Among 11 crystals that contain zinc, I searched for one with a density of 7.220 g/cm³, within 0.100 g/cm³. The calculations used PET-OMat-S in UPET 0.3.1, one candidate per run. For all candidates, the mean atomic mass is known beforehand:

| candidate | structure | mean atomic mass (u) |
|---|---|---|
| Mg3Zn3Cd2Se8 | Cmm2 | 70.4 |
| Zn4Cd4Te7Se | P3m1 | 105.2 |
| Mg14ZnGa | Amm2 | 29.7 |
| LaZnAg | P-6m2 | 104.1 |
| ZnNiAuPt | F-43m | 129.0 |
| Zn2SbBr | R-3m | 83.1 |
| ZnSnSb2 | P-4m2 | 106.9 |
| ZnSnAs2 | P-4m2 | 83.5 |
| Cs6ZnSe4 | P6_3mc | 107.2 |
| Zn3CdSe4 | P3m1 | 78.1 |
| Mg3Zn2CdO6 | Cm | 34.3 |

I went by a trend seen in earlier results for crystals that contain zinc. Those with a higher mean atomic mass mostly have a higher density. Mg3Zn2CdO6 came first. Its density is 4.385 g/cm³. That is too low. So the next candidate has a higher mean atomic mass: Zn3CdSe4, at 78.1 u. It gives 5.157 g/cm³. This falls short. LaZnAg has a higher mean atomic mass, 104.1 u, so I tried it next. It gives 7.229 g/cm³. This is the one. The search among the crystals stops here.